Here's a search for the biaxial strain in the (001) plane at which Ge2Se3S (C2) has a volume per atom of 25.68 Å³ (tolerance 0.06 Å³). All runs are PBEsol, done in VASP. Keep in mind that runs are only possible at -2.4, -1.2, 0, +1.2 and +2.4 %, so the answer has to be one of those settings.

The first setting tried is 0 %, which gives 26.00 Å³. As the value is too high and stretching a crystal usually gives it more volume, the search shifts to -1.2 %. That run gave 25.72 Å³. Good enough, as it's inside the tolerance, and the search ends there.